**Finding the biaxial strain in the (111) plane that gives SiSn (zinc blende) a chosen maximum zone-centre phonon frequency without LO shift**

Our target is a maximum zone-centre phonon frequency without LO shift of 361.09 cm⁻¹ for SiSn (zinc blende), with a tolerance of 1.00 cm⁻¹. The setting we vary is the biaxial strain in the (111) plane, and each run uses PET-MAD-S 1.6+D3(BJ) in UPET. The workflow can run calculations only at -4.5, -3, -1.5 and 0 %.

The first run, at 0 %, gives 342.56 cm⁻¹. With the first result too low and the first setting already at the edge of the range, there is only one direction left to search. Running -1.5 % next gives 351.97 cm⁻¹. A linear estimate based on the last two runs points to about -3.0 %. At -3 %, the closest setting available, we obtain 361.62 cm⁻¹. This meets the target: at -3 % the value is 361.62 cm⁻¹. The search took three runs.